Finding the biaxial strain in the (0001) plane at which CrSi2 (P6_422) reaches a target maximum zone-centre phonon frequency without LO shift

We look for the biaxial strain in the (0001) plane at which CrSi2 (P6_422) has a maximum zone-centre phonon frequency without LO shift of 475.0 cm⁻¹. A difference of 1.0 cm⁻¹ is allowed. The runs use PBE in VASP 6.6.1. We can only run the calculation at -2.25, -1.5, -0.75 and 0 %. No other settings are available.

Our first calculation is at 0 %. It yields 466.3 cm⁻¹. We started at an extreme setting. The value there is too low. This leaves settings on one side only. Next comes -0.75 %, with a result of 471.3 cm⁻¹. A straight line through the last two runs reaches the target at about -1.30 %. The nearest available setting is -1.5 %. It gives 477.3 cm⁻¹. There is no setting between -1.5 % and -0.75 %. The target, 475.0 cm⁻¹, falls between their results, but neither is close enough. The best we can do is -1.5 %, which gives 477.3 cm⁻¹. If the value changed linearly between the two, it would reach the target at about -1.21 %.

All runs described above are listed here in order.

```
strain (%),"max. phonon at Γ, no LO shift (cm⁻¹)"
0,466.3
-0.75,471.3
-1.5,477.3
```